# WMoS4 (single layer): finding the strain along a shortest lattice vector under uniaxial stress that gives the wanted electron affinity

At which strain along a shortest lattice vector under uniaxial stress does the electron affinity of WMoS4 (single layer) come to 3.620 eV, within 0.010 eV? We run HSE06@PBE calculations in GPAW to find out. We relax the crystal structures with PBEsol before these calculations. We restrict the search to -2, -1, 0, +1 and +2 %, since the setup allows runs at these settings only.

We start at 0 % and get 3.599 eV.

We are below the target, but one result cannot show the direction. A second run at -1 % gives 3.558 eV.

We moved the wrong way. A run on the other side, at +2 %, gives 3.719 eV.

Since the target falls between the values at 0 % and +2 %, the next run is at +1 %. It yields 3.658 eV.

The results for the neighbouring settings 0 % and +1 % straddle 3.620 eV, and neither is close enough. The search settles on 0 %, the closer of the two, with 3.599 eV. A linear fit between them reaches the target at about +0.4 %.